The aim was to find the pressure at which the volume per atom of KCdI3 (cubic perovskite) reached 39.592 Å³, within 0.600 Å³. This was answered with PBEsol calculations in SIESTA. Runs were possible only at the following settings: 0, 2, 4, 6 and 8 GPa.

The search began at 6 GPa, which gave 34.627 Å³. With the value so far too low, the search moved to the side indicated by the physics, because pressure lowers the volume per atom. The run at 4 GPa gave 36.190 Å³. A straight line through the last two runs reached the target at about -0.4 GPa. The nearest setting available, 0 GPa, gave 41.112 Å³. The last two runs, joined by a straight line, met the target near 1.2 GPa. The next run used 2 GPa, as near as was available, and gave 38.214 Å³. The search ended without a match. The settings 0 GPa and 2 GPa are neighbours, and their results bracketed 39.592 Å³, yet both fell outside the tolerance. The nearest was 2 GPa, at 38.214 Å³. Linear interpolation between them placed the target at about 1.0 GPa.